## Finding the biaxial strain in the (100) plane that gives Ti2SiGe (Pmmm) a target density

The target is a density of 5.150 g/cm³ for Ti2SiGe (Pmmm), within 0.010 g/cm³. We calculate with PBE in the unnamed code to locate the biaxial strain in the (100) plane that gives it. Runs are available at -2.4, -1.2, 0, +1.2 and +2.4 % and at no other setting.

The search begins at −2.4 %, which gives 5.416 g/cm³.

The value so far is too high. Since stretching a crystal usually lowers its density, the search moves to 0 %, which gives 5.279 g/cm³.

A straight line through the last two runs reaches the target at about +2.3 %. The nearest available setting, +2.4 %, gives 5.143 g/cm³.

This falls inside the tolerance, and no further run is needed.